### Searching crystals that contain bismuth for a target elastic constant C12

This search looks for an elastic constant C12 of 96.02 GPa, within 4.00 GPa, among 13 crystals that contain bismuth. Each candidate is calculated in turn with SevenNet-l3i5 in SevenNet. Previous calculations provide the formation energy for all candidates. The table below collects them.

| candidate | formation energy (eV/atom) |
|---|---|
| LiAg2Bi (Heusler) | −0.1588 |
| Na3CaBiSe4 (P-43m) | −0.8546 |
| MgBi2O6 (P4_2/mnm) | −1.2385 |
| Gd2BiN (P4/nmm) | −1.2525 |
| Ag3Bi2SbTe6 (P-3m1) | −0.1413 |
| Sc6BiSb (P-6m2) | −0.4365 |
| Li2NbBiS6 (R-3) | −0.5824 |
| Sr2AlBiO6 (P4/mmm) | −2.1631 |
| MnNiBi2 (P-3m1) | 0.0725 |
| Sc2AlBiO6 (R3) | −2.7557 |
| SrAg4Bi2 (R-3m) | −0.2004 |
| Pd3Bi2Te2 (R-3m) | −0.3047 |
| TlBiSeS (P4/mmm) | −0.2430 |

Previous results on crystals that contain bismuth indicate that the elastic constant C12 is mostly lower where the formation energy is higher. The search relies on this trend. The search begins with Ag3Bi2SbTe6. Its elastic constant C12 is 34.72 GPa. This falls short of the target. The next candidate has a lower formation energy. We choose Gd2BiN, with −1.2525 eV/atom, which yields 119.27 GPa. We draw a straight line through the last two results. It places the target near a formation energy of −0.9469 eV/atom. The nearest remaining candidate, Na3CaBiSe4 at −0.8546 eV/atom, gives 20.75 GPa. A linear estimate from the last two results suggests a formation energy near −1.1586 eV/atom. The closest remaining candidate is MgBi2O6, with −1.2385 eV/atom. Its result is 97.73 GPa. It matches 96.02 GPa within the tolerance. The search ends after four runs.